Calculations with PBEsol, carried out in Quantum ESPRESSO, are used to find the strain along [11-20] under uniaxial stress that brings the density of BN (wurtzite) to 3.560 g/cm³, within 0.004 g/cm³. Of all possible settings, only -3, -2, -1 and 0 % are covered by calculations.

At 0 %, the starting point, the result is 3.502 g/cm³. The value so far is too low. Since stretching a crystal usually lowers its density, the next setting is -1 %, on the side this points to. It gives 3.530 g/cm³.

The last two runs, joined by a straight line, point to roughly -2.1 %. -2 % is the closest setting available and yields 3.559 g/cm³. The search is complete after three runs, since the result lies within the tolerance.

In the table that follows, each run is given in the order it was carried out.

```
strain (%),density (g/cm³)
0,3.502
-1,3.530
-2,3.559
```